Which biaxial strain in the (001) plane sets the in-plane stress of Y2Sc5GaN8 (P4/mmm) to a given value

For Y2Sc5GaN8 (P4/mmm), I searched for the biaxial strain in the (001) plane that gives an in-plane stress of 7.1 GPa within 0.8 GPa, using PBEsol in the unnamed code. There are no runs outside -2, -1, +1 and +2 %, so intermediate settings cannot be checked.

A first run at -2 % yields -8.9 GPa. Current result: too low. More stretching needs more tensile stress, so the correction points one way, and +1 % is the next run. It gives 3.7 GPa.

From a linear estimate the target lies at about +1.8 %, so next is +2 %, the closest available. It gives 6.9 GPa. That is within the tolerance of the target, so the search stops here after three runs.